Locating a chosen density among crystals of space group R3 that contain oxygen

Which of 14 crystals of space group R3 that contain oxygen has a density of 6.13 g/cm³, within 0.10 g/cm³? To find out, the density is calculated with PET-OMat-S+D3(BJ) in UPET for one candidate at a time. For every candidate the mean atomic mass is known in advance. The values are given below.

```
candidate,mean atomic mass (u)
TaNbAg2O6,58.6
ScAlGaInO6,35.2
Li2TaVO6,34.2
MgZnSiGeO6,28.6
Li2ZrTeO6,32.9
HfZn2GeO6,47.8
ScGaIn2O6,44.0
Li2TaSbO6,41.3
YGaIn2O6,48.4
VAl3O6,22.8
Mg2HfGeO6,39.6
BaHfFe2O6,52.4
LaFe2BiO6,55.6
AlInSn2O6,47.5
```

In the search that follows, one guide is the trend seen earlier for crystals of space group R3 that contain oxygen: where the mean atomic mass is higher, the density is mostly higher as well.

The search starts with ScAlGaInO6. Its density is 5.45 g/cm³. With the last value too low, Li2TaSbO6 is taken next, as its mean atomic mass (41.3 u) is higher. The calculation yields 6.54 g/cm³. The linear estimate from the last two results is a mean atomic mass of about 39.0 u. Closest to this among those left is Mg2HfGeO6 at 39.6 u, giving 6.19 g/cm³. Since this falls within the tolerance, the search is complete and this crystal is the answer.